We search for the strain along [001] under uniaxial stress that brings the mean nearest-neighbour distance of AlRu (CsCl type) to 2.5831 Å, within 0.0005 Å, using r2SCAN+rVV10 calculations in VASP. The available settings are limited to -1.6, -0.8, 0, +0.8 and +1.6 %.

At 0 %, the first run yields 2.5804 Å. Because stretching a crystal usually moves its atoms apart, a value that is too low points to the next setting, +1.6 %. It gives 2.5860 Å. Fitting a straight line to the last two runs puts the target near +0.77 %. At +0.8 %, the nearest available setting, the result is 2.5831 Å. This is within tolerance of the target, 2.5831 Å, and the search ends after three runs.